Target: a formation energy of -0.54 eV/atom within 0.07 eV/atom, among 11 crystals that contain tantalum. Each candidate is calculated in turn with PBEsol in VASP.

Below are the mean nearest-neighbour distances of all candidates, as calculated earlier.

\begin{tabular}{lrr}
\hline
candidate & structure & mean nearest-neighbour distance (Å) \\
\hline
Ta2Nb2CN2 & Pmm2 & 2.1549 \\
ScTa2AgO7 & P4/mmm & 2.0673 \\
Ta2GaC & P6\_3/mmc & 2.3238 \\
K3TaBi2O9 & P4/mmm & 2.2082 \\
TaNb5N6 & R3 & 1.9707 \\
YTaGe2O6 & P4/mmm & 2.1450 \\
TaAl5CuW & P4/mmm & 2.6633 \\
Zr2HfTaMo2 & Imm2 & 2.8132 \\
TaSnS4 & Cmmm & 2.4503 \\
K4TaInCl12 & R-3m & 2.5909 \\
TiTa5C6 & C2/m & 2.1928 \\
\hline
\end{tabular}

For crystals that contain tantalum, earlier results link a larger mean nearest-neighbour distance mostly to a higher formation energy. The choice of candidates follows this.

Ta2Nb2CN2 first. Its formation energy comes out as -0.98 eV/atom. Below the target, so a larger mean nearest-neighbour distance is tried next. Ta2GaC, at 2.3238 Å, gives -0.58 eV/atom. Close enough to -0.54 eV/atom, so this is the crystal sought.